### Finding a crystal with a chosen ionisation energy among sheets that contain antimony

The question here is which of 13 sheets that contain antimony has an ionisation energy of 5.07 eV, within 0.01 eV. We calculate the ionisation energy for one candidate at a time, using LDA in CP2K. Structural relaxation was done beforehand with PBE+D3(BJ). The candidates and their band gap, as known from earlier calculations, are these:

<table>
<tr><th>candidate</th><th>form</th><th>band gap (eV)</th></tr>
<tr><td>Bi2Sb2Te3S3</td><td>single layer</td><td>0.6</td></tr>
<tr><td>BiSbTe3</td><td>2 layers</td><td>0.4</td></tr>
<tr><td>GaSbTeSe2</td><td>2 layers</td><td>0.2</td></tr>
<tr><td>Bi2Sb4Te9</td><td>2 layers</td><td>0.4</td></tr>
<tr><td>Sc2Sb2Te3S3</td><td>2 layers</td><td>0.7</td></tr>
<tr><td>Bi4Sb2Te9</td><td>single layer</td><td>0.8</td></tr>
<tr><td>Bi3SbTe6</td><td>single layer</td><td>0.9</td></tr>
<tr><td>BiSbTe2Se</td><td>3 layers</td><td>0.3</td></tr>
<tr><td>Sb2Te3</td><td>single layer</td><td>0.8</td></tr>
<tr><td>BiSb3Te6</td><td>single layer</td><td>0.8</td></tr>
<tr><td>Sb2Se3</td><td>2 layers</td><td>0.7</td></tr>
<tr><td>Sb4Te3S3</td><td>single layer</td><td>0.5</td></tr>
<tr><td>BiSbTe2S</td><td>2 layers</td><td>0.5</td></tr>
</table>

For sheets that contain antimony, earlier calculations show that the ionisation energy is mostly higher where the band gap is larger. We made use of this trend when choosing candidates.

Our first candidate, Bi4Sb2Te9, gives an ionisation energy of 5.35 eV.

To bring the value down, we take BiSbTe3, which has a smaller band gap (0.4 eV). This gives 5.08 eV.

This crystal is the one the search was after. Finding it took two runs in total.